### Search over share of Ge replaced by C for a chosen lattice parameter a of Si3Ge5 (P3m1)

Calculations with PBE in VASP 6.6.1 were used to find at which share of Ge replaced by C the lattice parameter a of Si3Ge5 (P3m1) came to 3.81 Å, within 0.05 Å. Only the settings 0, 20, 80 and 100 % were open to calculation.

The run at 0 % came first and gave 3.98 Å. The value from the first run was too high, and that run had already used a setting at the limit of the range. This left settings on one side only. The run with 20 % gave 3.78 Å. With this value inside the tolerance, the search was complete after two runs. By interpolation between the runs, a result of exactly 3.81 Å would correspond to about 17.0 %.